This study identifies, by calculation, the biaxial strain in the (0001) plane required for the volume per atom of Si4GeC5 (P3m1) to equal 10.740 Å³ within 0.010 Å³. All runs use PET-MAD-S 1.6+D3(BJ) as implemented in UPET 0.3.1. No settings other than -0.5, 0, +0.5 and +1 % were included in the calculations.

Starting at 0 %, we obtain 10.553 Å³.

The present value is too low. Because stretching a crystal usually gives it more volume, the appropriate next setting is +0.5 %, and this yields 10.649 Å³.

The last two runs, joined by a straight line, indicate a setting of about +0.97 %. The nearest available choice is +1 %, returning 10.745 Å³.

Agreement with 10.740 Å³ is thus achieved within the tolerance, concluding the search after three runs.

For reference, the complete set of runs is given below in order of execution.

| strain (%) | volume per atom (Å³) |
|---|---|
| 0 | 10.553 |
| 0.5 | 10.649 |
| 1 | 10.745 |